This search runs through 11 crystals that contain zirconium, one calculation at a time, until one has a band gap of 3.9 eV, within 0.2 eV. All calculations use r2SCAN in VASP. The crystal structures used here had been relaxed beforehand with a different method, PBEsol.

Each candidate comes with a known mean atomic mass, as listed here.

| candidate | structure | mean atomic mass (u) |
|---|---|---|
| Sr2ZrHfO6 | P4/mmm | 54.1 |
| Zr3HfS8 | I-42m | 59.1 |
| Zr2Al3Ga3 | I-4m2 | 59.1 |
| ZrTiO4 | P-3m1 | 33.8 |
| Sr3Zr2Nb2O12 | R-3m | 43.3 |
| Zr2Hf2PC3 | R-3m | 75.8 |
| ZrGa2Fe2 | I4/mmm | 68.5 |
| Zr3Hf2S10 | I4/mmm | 63.4 |
| ZrHfS4 | P-4m2 | 66.3 |
| ZrHfSe4 | Pc | 97.6 |
| Zr4ZnPt | C2/m | 104.2 |

The choice of candidates is guided by what earlier results show for crystals that contain zirconium: a higher mean atomic mass usually comes with a smaller band gap. The calculation for ZrHfS4, the first candidate, gives 1.1 eV. The result is below the target. Turning to a crystal with a lower mean atomic mass, we pick ZrTiO4 (33.8 u) and get 3.9 eV. That result lies within the tolerance, which makes this crystal the one being sought. The search ends after two runs.